The aim is to find, among 11 crystals of space group P-6m2 that contain oxygen, a crystal whose density is 6.72 g/cm³ to within 0.20 g/cm³. The density was computed with SevenNet-l3i5+D3(BJ) in SevenNet, one candidate at a time.

Before the search, the mean atomic mass of each candidate was already available. It is listed below.

| candidate | mean atomic mass (u) |
|---|---|
| HfSiO4 | 45.1 |
| SnSiO4 | 35.1 |
| KSrCO3F | 29.4 |
| Sc2AlBiO6 | 42.2 |
| TiSiO4 | 23.3 |
| MgZnO2 | 30.4 |
| AlGaIn2O6 | 42.2 |
| ZrSiO4 | 30.6 |
| Na3LiC2O6 | 16.3 |
| SiGeO4 | 27.5 |
| Ga2InCuO4 | 47.7 |

In earlier results for crystals of space group P-6m2 that contain oxygen, the mean atomic mass and the density mostly rise together, so that a higher mean atomic mass goes with a higher density. We use this to pick candidates.

For the first candidate, AlGaIn2O6, the calculation yields a density of 6.14 g/cm³. The value lies below the target. A crystal with a higher mean atomic mass is therefore next: HfSiO4, whose mean atomic mass is 45.1 u. It gives 3.23 g/cm³. For HfSiO4, the value moved away from the target instead of toward it. Clearly the mean atomic mass is not the only factor, but the search goes on. Since the result is too low, we moved to a higher mean atomic mass and calculated Ga2InCuO4 (47.7 u), obtaining 6.61 g/cm³. This crystal is the one we were looking for, and the search ends here.